Finding the biaxial strain in the (001) plane at which ZrHfN2 (P4/mmm) reaches a target volume per atom

For ZrHfN2 (P4/mmm), which biaxial strain in the (001) plane brings the volume per atom to 11.72 Å³? We accept a result within 0.02 Å³. Calculations are done with PET-MAD-S 1.6, using UPET 0.3.1. The available settings are -0.8, 0, +0.8 and +1.6 %. No other values can be run.

We start at 0 %. The result is 11.89 Å³. The current result is too high. We know that stretching a crystal usually gives it more volume. So we move to −0.8 %. The result there is 11.73 Å³. The result lies within the tolerance, so the search is over.